Which of 10 crystals that contain sulfur has a minimum direct gap of 3.33 eV, within 0.08 eV? We calculate the minimum direct gap one candidate at a time with r2SCAN in VASP. Each candidate comes with a known mean atomic mass, listed below.

| candidate | structure | mean atomic mass (u) |
|---|---|---|
| InTlAg2S4 | I-4 | 82.9 |
| Zn5PbSe3S3 | Cm | 72.3 |
| SnS2 | I-42d | 60.9 |
| Cd2SeS | P-4m2 | 84.0 |
| Rb2TaAgS4 | Fddd | 73.5 |
| SiGeS4 | I-4 | 38.2 |
| TlS | I4/mcm | 118.2 |
| KGaS2 | I-42d | 43.2 |
| Li3PS4 | I-42m | 22.5 |
| Be3CdTe2S2 | Cmm2 | 57.3 |

Earlier results for crystals that contain sulfur show that those with a higher mean atomic mass mostly have a smaller minimum direct gap, and this guides the choice.

The search begins with Be3CdTe2S2. Its minimum direct gap is 1.64 eV. Too low. We therefore turn to Li3PS4, whose mean atomic mass is lower at 22.5 u, and obtain 3.31 eV. With this result the crystal matches 3.33 eV, and the search stops after two runs.